Setting the lattice parameter a of HfSn3SeS7 (P3m1) by pressure

The lattice parameter a of HfSn3SeS7 (P3m1) depends on the pressure. Target: 3.649 Å, tolerance 0.004 Å. Each run is a PBE+D3(BJ) calculation in VASP. The calculations cover 0, 1.5, 3, 4.5 and 6 GPa. No other settings are available.

Run 1 at 0 GPa gives 3.670 Å.

It is known that pressure usually shortens the lattice parameters. The value is too high, so 1.5 GPa is the next setting. It gives 3.648 Å.

This is within the tolerance. The search ends after two runs.

By interpolation, the setting for exactly 3.649 Å is about 1.43 GPa.